This entry records the search for a crystal, among 11 crystals of four elements, with a minimum direct gap of 1.834 eV, within 0.100 eV. The minimum direct gap is calculated with r2SCAN in the unnamed plane-wave code, one candidate at a time. The volume per atom of each candidate is known from earlier calculations and is listed below.

| candidate | structure | volume per atom (Å³) |
|---|---|---|
| Bi4TeSO4 | Cmmm | 19.1 |
| AlInAsP | Pmm2 | 24.2 |
| Hf4PdPt3Ge4 | P-43m | 19.2 |
| TiSnPb2O6 | R3m | 13.1 |
| MgZn2Cd3O6 | P31m | 13.9 |
| Sr2HfTiO6 | Pmm2 | 13.1 |
| Cd3TeSeS | P3m1 | 29.6 |
| HfTiSi2O8 | Immm | 9.6 |
| Sc3AgAs2Se2 | P-4m2 | 27.9 |
| ZrHfSi2O8 | C2/m | 12.7 |
| ZrTiPb2O6 | Cm | 13.8 |

In earlier results for crystals of four elements, those with a larger volume per atom have, for the most part, a smaller minimum direct gap. The selection of candidates takes this into account. The initial calculation, for MgZn2Cd3O6, returns 0.768 eV. With the value too low, HfTiSi2O8 is chosen next for its smaller volume per atom of 9.6 Å³. The calculation returns 1.847 eV. The deviation from the target is within the tolerance, which identifies this crystal as the one sought.